## Searching crystals that contain germanium for a target maximum zone-centre phonon frequency without LO shift

Here the task is to find, among 9 crystals that contain germanium, a crystal with a maximum zone-centre phonon frequency without LO shift of 385.35 cm⁻¹, within 20.00 cm⁻¹. The maximum zone-centre phonon frequency without LO shift is calculated in GPAW with PBEsol, candidate by candidate. From earlier calculations, the volumes per atom of the candidates are as follows.

| candidate | structure | volume per atom (Å³) |
|---|---|---|
| TiNiGe | half-Heusler | 14.593 |
| Ru4SiGe3 | R3 | 13.800 |
| Ba3GeTe4 | Pm-3m | 38.902 |
| Ge3C | R3m | 17.172 |
| HfGe2SnO8 | Cmm2 | 10.893 |
| WGeO4 | Cmmm | 10.303 |
| NiIrSiGe | Pmc2_1 | 13.709 |
| MgGeP2 | I-42d | 22.020 |
| BaGeO3 | Amm2 | 13.833 |

For crystals that contain germanium, previous results indicate that the maximum zone-centre phonon frequency without LO shift is mostly lower where the volume per atom is larger. The search uses this to select candidates. First, Ge3C is calculated. Its maximum zone-centre phonon frequency without LO shift comes out as 623.75 cm⁻¹. To bring the value down, a crystal with a larger volume per atom is needed. MgGeP2, with 22.020 Å³, gives 384.08 cm⁻¹. This crystal is therefore the one sought, and the search ends.